The question here is at which biaxial strain in the (001) plane the volume per atom of CdSe (zinc blende) reaches 28.44 Å³, within 0.03 Å³. We answer it with PBEsol calculations in Quantum ESPRESSO. The available settings are limited to -1, 0, +1 and +2 %.

The first calculation is done at 0 %. It comes out at 28.23 Å³.

Our current value is too low, and stretching a crystal usually gives it more volume. The search therefore moves to +1 %, which gives 28.37 Å³.

Still short of the target, though closer. Going further, to +2 %, we obtain 28.50 Å³.

No setting reaches the target. The settings +1 % and +2 % are neighbours, and the target of 28.44 Å³ lies between their results, but neither result is within the tolerance. The closer one is +2 %, with 28.50 Å³. A straight line between the two results would reach the target at about +1.5 %.